The aim is to find the strain along [110] under uniaxial stress at which AlAs (zinc blende) has a volume per atom of 21.42 Å³, within 0.02 Å³. Method: GFN1-xTB in tblite. The available settings are -3, -1.5, 0, +1.5 and +3 %, and no others can be run.

First run: 0 %, result 21.71 Å³.

The value so far is too high. Since stretching a crystal usually gives it more volume, the next setting is -3 %. It gives 21.43 Å³.

The result lies within the tolerance, so no further run is needed.